This section determines the biaxial strain in the (11-20) plane that brings the mean nearest-neighbour distance of Ge (P6_3/mmc) to 2.465 Å within 0.002 Å. The calculations use PET-OMAD-S in UPET. The calculations cover only the settings 0, +1.5, +3 and +4.5 %.

We start the search at +4.5 %, which gives 2.487 Å. So far the value is too high. Given that stretching a crystal usually moves its atoms apart, the search turns to +3 %, where the calculation yields 2.476 Å. The last two runs, joined by a straight line, point to roughly +1.5 %. We choose +1.5 %, the nearest available setting, and find 2.464 Å. Here the result reaches the target of 2.465 Å within the tolerance, and the search ends.